We want to find, among 12 crystals that contain silicon, one whose band gap is 1.96 eV to within 0.20 eV. Each candidate is calculated in turn with PBEsol in SIESTA. Structure relaxation was done separately with LDA before the calculations shown here.

We already have the mean atomic mass for all candidates, and it is listed here.

| candidate | mean atomic mass (u) |
|---|---|
| LaY2ScSi4O14 (C2) | 31.7 |
| Si2Ge2SnC (Imm2) | 55.4 |
| Co3Ni2Si10 (R-3m) | 38.3 |
| ScTaSi2O8 (I-4m2) | 34.2 |
| SiC (P3m1) | 20.0 |
| Hf2Si3Sn2C3 (R3m) | 71.5 |
| Si11C (R3) | 26.7 |
| Si7Ge (R3m) | 33.7 |
| LaYSi2O7 (C2) | 36.0 |
| HfTi3Si4 (Pmmm) | 54.3 |
| NiPtSi2 (Pmn2_1) | 77.5 |
| TiSi7C8 (P3m1) | 21.3 |

Earlier results for crystals that contain silicon show that those with a higher mean atomic mass mostly have a smaller band gap, and this guides which candidate to try next.

The first candidate is Si11C, and its band gap comes out as 0.19 eV. Because the result is too low, we choose SiC next, whose mean atomic mass of 20.0 u is lower. Its value is 1.88 eV. This crystal meets the tolerance, and the search closes after two runs.